**Finding the pressure that gives ZnAu (CsCl type) a chosen density**

The aim is a density of 14.5 g/cm³ for ZnAu (CsCl type), within 0.1 g/cm³, and the setting to vary is the pressure. Each run is a PBEsol calculation in VASP. Keep in mind that the only settings I am able to compute are 0, 4, 8 and 12 GPa.

Starting at 0 GPa, I find 14.2 g/cm³. I have a value that is too low. Because pressure raises the density, the next setting to try is 8 GPa, and it yields 14.9 g/cm³. Drawing a straight line through the last two results, I expect the target near 3.4 GPa. I take the closest available setting, 4 GPa, and get 14.6 g/cm³. At 4 GPa, with 14.6 g/cm³, the target of 14.5 g/cm³ is met after three runs.